How the minimum direct gap of AlInAs2 (P-4m2) depends on shear strain between [001] and [100]: status of the search

My target is a minimum direct gap of 1.810 eV for AlInAs2 (P-4m2), with a tolerance of 0.005 eV. I vary the shear strain between [001] and [100] and calculate each setting with B3PW91 in PySCF. Before these calculations, the structures had been relaxed with PBEsol. I have set up calculations at 0, +1.5, +3 and +4.5 % only. Settings between these values are not possible.

At +3 % I get 1.764 eV. That is too low, but from one run I cannot yet say which way the setting should change. A second run at +4.5 % gives 1.710 eV. The linear estimate from the last two runs is about +1.7 %. At +1.5 %, the nearest setting I can use, the result is 1.800 eV. I kept going in the same direction, to 0 %, since the last step was not large enough. This gave 1.812 eV. This meets the target within the tolerance, so I concluded the search after four runs. To reach exactly 1.810 eV, the interpolated setting would be about +0.25 %.

I have collected every run mentioned above in the following table, in the order in which I made them.

| strain (%) | minimum direct gap (eV) |
|---|---|
| 3 | 1.764 |
| 4.5 | 1.710 |
| 1.5 | 1.800 |
| 0 | 1.812 |